Search across 13 films with (110) faces. Target ionisation energy: 5.9 eV ± 0.1 eV. Each candidate is run with HSE06@PBE in GPAW. Structures were relaxed beforehand with PBE. Band gap of the candidates, from earlier calculations:

| candidate | crystal structure | film | band gap (eV) |
|---|---|---|---|
| MgGeP2(110) | I-42d | 4.1 Å | 2.1 |
| BaSrCl4(110) | – | 10 Å, Sr at the surface | 5.8 |
| SnSiO4(110) | C222_1 | 15.8 Å | 4.2 |
| ZnGeP2(110) | I-42d | 5.8 Å | 0.9 |
| TaAlO4(110) | C2/m | 10.9 Å | 5.7 |
| GaN(110) | zinc blende | 6.4 Å | 2.6 |
| Si2N2O(110) | Cmc2_1 | 18.9 Å | 5.2 |
| LiI(110) | – | 11 Å, I at the surface | 4.5 |
| LiBO2(110) | I-42d | 7.4 Å | 7.0 |
| NbNO(110) | I4_1md | 4.2 Å | 2.6 |
| NaS2(110) | I-42d | 3.4 Å | 3.4 |
| Ba2AgSb(110) | Heusler | 14.8 Å | 0.6 |
| LiSi2N3(110) | Cmc2_1 | 13.8 Å | 5.0 |

The choice follows a trend seen before in films with (110) faces. A larger band gap there mostly means a higher ionisation energy. Run 1, LiBO2(110): 7.9 eV. This is too high, so a crystal with a smaller band gap comes next: LiI(110), whose band gap is 4.5 eV. It gives 6.4 eV. Line through the last two results: band gap ≈ 3.7 eV. Nearest candidate left is NaS2(110) at 3.4 eV. It gives 6.0 eV. This crystal meets the target within tolerance. The search stops here.